The aim here is to find the share of K replaced by Cs at which the mean nearest-neighbour distance of KI (rock salt) reaches 3.77 Å, to within 0.02 Å. This was done with calculations using PET-OMAD-S in UPET 0.3.1. It should be said that runs could only be carried out at 0, 25, 50, 75 and 100 %, and no intermediate settings were considered.

At 100 %, the first calculation gives 3.82 Å. The first run used the setting at one end of the available range, and the value it gave was too high. This meant that only the settings on one side of it were left to try, so the next run used 50 %, which gave 3.69 Å. A linear estimate based on the last two runs gives about 81 %. The nearest available setting is 75 %, and there the result is 3.76 Å. This lies close enough to the target of 3.77 Å, and the search was therefore stopped after three runs.